We want to find the biaxial strain in the (0001) plane at which HfMoN2 (P-6m2) has a volume per atom of 10.830 Å³, give or take 0.020 Å³. To find it, we run PBEsol calculations in the unnamed plane-wave code. The available settings are limited to -2, -1, 0, +1 and +2 %.

The first run, at 0 %, gives 10.569 Å³. Our current value is too low, and stretching a crystal usually gives it more volume. The search therefore moves to +2 %, which gives 10.817 Å³. The result is close enough to the target, so we are done after two runs.